This section describes a search for the biaxial strain in the (10-10) plane that brings the in-plane stress of YScAl2O6 (P-3m1) to -3.89 GPa, within 0.80 GPa. All runs use r2SCAN in VASP 6.6.1. Runs can be carried out at -2.4, -1.2, +1.2 and +2.4 % only.

At -2.4 %, the starting point, the calculation returns -8.01 GPa.

The present value is too low. As more stretching needs more tensile stress, the appropriate next setting is +1.2 %. The calculation at this setting gives 3.74 GPa.

On a linear estimate from the last two runs, the target lies near -1.1 %. The closest setting available is -1.2 %, and the result there is -3.93 GPa.

This result is within the tolerance, and the search ends after three runs.